Finding a crystal with a required lattice thermal conductivity at 300 K among crystals of three elements

Here we search 10 crystals of three elements for one with a lattice thermal conductivity at 300 K of 11.4 W/(m K), accepting a deviation of 0.8 W/(m K). The calculations, made one candidate at a time, use PBEsol in VASP 6.6.1.

Before we begin, it is helpful to see the Debye temperature of each candidate. The values in the table come from earlier calculations.

| candidate | structure | elastic Debye temperature (K) |
|---|---|---|
| K3TeF | Pm-3m | 239.69 |
| MgCd2S3 | P3m1 | 245.08 |
| HgCdTe2 | P-4m2 | 144.81 |
| ZnGa2O4 | spinel | 556.94 |
| Ga3Sb2P | Imm2 | 296.54 |
| ZnCd2S3 | Imm2 | 254.89 |
| Pb3SeS2 | P-3m1 | 222.64 |
| LuBO3 | R-3c | 460.04 |
| In5As3P2 | R3m | 256.88 |
| InBN2 | I-42d | 671.42 |

It helps to know a trend seen in earlier results for crystals of three elements: a higher Debye temperature usually comes with a higher lattice thermal conductivity at 300 K. We rely on this trend when picking candidates. The first candidate is Pb3SeS2, with a calculated lattice thermal conductivity at 300 K of 1.5 W/(m K). Since the value is too low, the next candidate should have a higher Debye temperature. We take Ga3Sb2P (296.54 K) and find 17.8 W/(m K). Assuming a straight line through the two most recent points, the target should correspond to a Debye temperature of about 267.52 K. We therefore calculate In5As3P2, whose Debye temperature of 256.88 K is closest, and obtain 22.1 W/(m K). Against our expectation, In5As3P2 takes us further from the target. Evidently the Debye temperature does not determine the result on its own. We are above the target, so we look for a lower Debye temperature. The choice falls on K3TeF, with 239.69 K, which gives 0.9 W/(m K). The result lies below the target. We therefore turn to ZnCd2S3, which has a higher Debye temperature of 254.89 K, and obtain 10.9 W/(m K). This crystal meets the target within the tolerance, which concludes the search.